### Biaxial strain in the (0001) plane as a route to a target maximum zone-centre phonon frequency without LO shift in MoTe2 (P6_3/mmc)

For MoTe2 (P6_3/mmc), the aim is a maximum zone-centre phonon frequency without LO shift of 274.38 cm⁻¹, within 0.50 cm⁻¹, and the biaxial strain in the (0001) plane needed for it is sought through calculations with rev-vdW-DF2 in VASP 6.6.1. Runs could be performed at 0, +1.5, +3 and +4.5 % and at no other settings.

To begin with, a run at 0 % gives 284.55 cm⁻¹. With the first run placed at the extreme end of the range and its result too high, the search could only move in one direction. +3 % was therefore tried next, giving 278.73 cm⁻¹.

The last two runs, joined by a straight line, point to about +5.2 %. The closest available setting, +4.5 %, gives 274.64 cm⁻¹. The result falls within the tolerance, which concluded the search.

All of the runs just described appear in the table below, arranged in the order they were performed.

| strain (%) | max. phonon at Γ, no LO shift (cm⁻¹) |
|---|---|
| 0 | 284.55 |
| 3 | 278.73 |
| 4.5 | 274.64 |